10 crystals of space group Fm-3m that contain platinum are candidates. Target maximum atomic spin moment: 3.392 μB, within 0.080 μB. Each is calculated in turn with PBEsol in VASP.

Each candidate already has a calculated mean nearest-neighbour distance, listed below.

| candidate | mean nearest-neighbour distance (Å) |
|---|---|
| FeNi6Pt | 2.511 |
| Co7Pt | 2.503 |
| FeCo6Pt | 2.512 |
| CoPt7 | 2.742 |
| CoNi6Pt | 2.503 |
| EuPt3 | 2.847 |
| MnCo6Pt | 2.513 |
| MnFePt6 | 2.732 |
| MnNi6Pt | 2.520 |
| Ni7Pt | 2.503 |

Earlier results for crystals of space group Fm-3m that contain platinum show that those with a larger mean nearest-neighbour distance mostly have a larger maximum atomic spin moment. This guides the choice.

Beginning with CoNi6Pt, the result is 1.851 μB.

That is too low, so the next candidate has a larger mean nearest-neighbour distance: MnFePt6, with 2.732 Å. It gives 3.663 μB.

This is too high, so a crystal with a smaller mean nearest-neighbour distance is taken next: MnNi6Pt, whose mean nearest-neighbour distance is 2.520 Å. It gives 3.431 μB.

This is the crystal sought, found after three runs.